**The minimum direct gap of crystals of space group I4/mmm: a screening for a specified value**

Among 12 crystals of space group I4/mmm, a crystal with a minimum direct gap of 5.74 eV, within 0.10 eV, is sought. Candidates are calculated one after another with LDA (VWN), using FLEUR MaX-R8.1. Structural relaxation had been performed separately, with PBE, before the values reported here were computed.

The candidates are listed below together with their mean atomic mass, which is known in advance.

```
candidate  mean atomic mass (u)
Sr2SnO4                      51
Na4LiF5                      19
CaPb2Cl6                     74
Sc2SeO2                      40
Ba2CaCl6                     59
Ce2ZrO6                      52
Na4LiBr5                     50
Sc2SO2                       31
Bi2SeO2                     106
Pb5Te4S                     158
BaO2                         56
Ba2PbO4                      78
```

In earlier results for crystals of space group I4/mmm, the mean atomic masses and minimum direct gaps mostly move in opposite directions: a higher mean atomic mass goes with a smaller minimum direct gap. The search draws on this. The first crystal taken up is Na4LiBr5, and its minimum direct gap is found to be 3.72 eV. As the value is too low, a candidate with a lower mean atomic mass is selected, namely Na4LiF5, with 19 u. Its result is 5.78 eV. The crystal thus meets the target of 5.74 eV, and the search concludes.